Here the task is to find the biaxial strain in the (010) plane that brings the volume per atom of TiSi2 (Fddd) to 13.747 Å³, with a tolerance of 0.040 Å³. The runs are done with PET-MAD-S 1.6 in UPET. For this question I work with the settings -2.4, -1.6, -0.8 and 0 % only, because those are the ones at which a run can be done.

I begin at -2.4 %, which gives 13.282 Å³. The value so far is too low. Since stretching a crystal usually gives it more volume, I move to -1.6 %, which gives 13.471 Å³. From a straight line through the two latest points I estimate about -0.43 %. So I run at -0.8 %, the nearest setting available, and find 13.662 Å³. That moved in the right direction, though not far enough. The next run is at 0 %, further on, and gives 13.852 Å³. The search stops here without success. The results for -0.8 % and 0 % enclose 13.747 Å³, but both fall outside the tolerance. Of the two, -0.8 % comes closest with 13.662 Å³. A linear estimate between them gives about -0.44 %.